Goal: an effective hole mass of 0.41 mₑ, within 0.06 mₑ, among 15 crystals of space group Amm2. Method r2SCAN, program GPAW 26.7.0, one crystal per run. From earlier calculations, band gap is already available for each candidate:

\begin{tabular}{lr}
\hline
candidate & band gap (eV) \\
\hline
Si15Ge & 0.75 \\
Y3BiSe2O4 & 2.17 \\
MgZn3O4 & 1.77 \\
NbAlPb2O6 & 1.85 \\
KHf2BiO6 & 4.10 \\
Cs2AgAuO2 & 1.67 \\
HfTiSn2O6 & 2.22 \\
Mg3CdSeS3 & 2.54 \\
BaHf2PbO6 & 4.20 \\
CsK3Ti2Ag4Te8 & 1.07 \\
KScZr2O6 & 3.91 \\
NaLaZr2O6 & 3.96 \\
Na3Ta2NbB2O12 & 2.85 \\
Li5PS4Cl2 & 3.09 \\
Zr3HfS8 & 1.17 \\
\hline
\end{tabular}

The choice of candidates relies on earlier results for crystals of space group Amm2, in which a larger band gap has mostly come with a larger effective hole mass.

The first candidate, Y3BiSe2O4, gives 0.65 mₑ.

Too high, so the search moves to a smaller band gap. Cs2AgAuO2, with 1.67 eV, gives 0.64 mₑ.

Above target, so smaller band gap next: Zr3HfS8, band gap 1.17 eV, gives 0.43 mₑ.

Accepted as the crystal looked for. Total: three runs.